Objective: a shortest interatomic distance of 2.00 Å ± 0.04 Å among 8 crystals of three elements. Method: r2SCAN+rVV10 in the unnamed code, one candidate per run.

The known mean atomic mass of each candidate is listed below.

\begin{tabular}{lrr}
\hline
candidate & structure & mean atomic mass (u) \\
\hline
La2PI2 & P-3m1 & 112.5 \\
BaAlGe & P-6m2 & 79.0 \\
Bi2Te2Se & R-3m & 150.4 \\
Ge2Sb2Te5 & P-3m1 & 114.1 \\
BaPtSb & P-6m2 & 151.4 \\
Ba2HfO4 & I4/mmm & 73.9 \\
K2NiF4 & I4/mmm & 30.4 \\
Ba2TiO4 & P4/mmm & 55.2 \\
\hline
\end{tabular}

Among crystals of three elements, a higher mean atomic mass has mostly gone with a larger shortest interatomic distance in earlier results, and the search uses this to choose the next candidate.

First candidate: BaPtSb. Calculated shortest interatomic distance: 2.63 Å. Above target. The next candidate, BaAlGe, has a lower mean atomic mass of 79.0 u and returns 2.51 Å. Too high. Moving to a lower mean atomic mass, K2NiF4 (30.4 u) is calculated and yields 1.99 Å. That matches the target of 2.00 Å, so this crystal is the one sought. The search is complete after three runs.